The search covers 8 crystals with the wurtzite structure and seeks a band gap of 2.3 eV, within 0.1 eV. The band gap of each candidate is calculated separately with PBE+D4 in VASP. The geometries had been optimized with PBEsol prior to the calculations reported here. The candidates and their known mean atomic mass are listed in the table below.

```
candidate  mean atomic mass (u)
ZnSe                      72.18
InN                       64.41
SiC                       20.05
CdSe                      95.69
GaAs                      72.32
HgSe                     139.78
ZnS                       48.72
MgSe                      51.64
```

For crystals with the wurtzite structure, earlier results indicate that the mean atomic mass and the band gap mostly move in opposite directions: a higher mean atomic mass tends to accompany a smaller value of band gap. The choice of candidates follows this. Starting with GaAs, the band gap is found to be 0.4 eV. Too low a value calls for a lower mean atomic mass, so SiC (20.05 u) follows. It gives 2.3 eV. This crystal fulfils the condition, which concludes the search.